Which of 11 crystals of space group Pm-3m has a maximum zone-centre phonon frequency without LO shift of 400.93 cm⁻¹, within 50.00 cm⁻¹? The maximum zone-centre phonon frequency without LO shift is calculated with r2SCAN in VASP 6.6.1, one candidate at a time.

For each candidate, the volume per atom is already available from previous calculations.

| candidate | volume per atom (Å³) |
|---|---|
| Mg3ZnS4 | 17.186 |
| Lu3TlC | 21.583 |
| CeB6 | 9.973 |
| LaAl6 | 31.260 |
| Ba3SbN | 33.472 |
| Ga4N | 15.843 |
| MgNi3C | 10.845 |
| CaCd3O4 | 13.320 |
| Ba3AsN | 31.708 |
| Ba3BiN | 34.070 |
| CaB6 | 10.135 |

The choice is guided by earlier results for crystals of space group Pm-3m. In these, a larger volume per atom mostly accompanies a lower maximum zone-centre phonon frequency without LO shift. The calculation for MgNi3C, the first candidate, yields 591.75 cm⁻¹. The result exceeds the target. The next candidate should have a larger volume per atom, and Ga4N, at 15.843 Å³, is chosen. It yields 248.03 cm⁻¹. A straight line through the two most recent points reaches the target at a volume per atom of roughly 13.620 Å³. The nearest candidate left is CaCd3O4, at 13.320 Å³, and its result is 406.42 cm⁻¹. The target was 400.93 cm⁻¹. This crystal meets it within the tolerance, so the search stops here.